The task: find the strain along [11-20] under uniaxial stress that gives ZnSiO3 (R32) a volume per atom of 9.052 Å³, within 0.007 Å³. We use PBEsol in VASP. Only the settings 0, +1.5, +3 and +4.5 % are available for a run, and the search stays within them.

At 0 %, the first calculation yields 8.913 Å³. The current result is too low. Since stretching a crystal usually gives it more volume, the next run moves to +3 %, which gives 9.002 Å³. A linear estimate gives about +4.7 %. Since +4.5 % is the nearest available setting, we run it and get 9.057 Å³. The search ends here, since the result matches 9.052 Å³ within the tolerance.

The table lists each of these runs in turn, from first to last.

\begin{tabular}{lr}
\hline
strain (\%) & volume per atom (Å³) \\
\hline
0 & 8.913 \\
3 & 9.002 \\
4.5 & 9.057 \\
\hline
\end{tabular}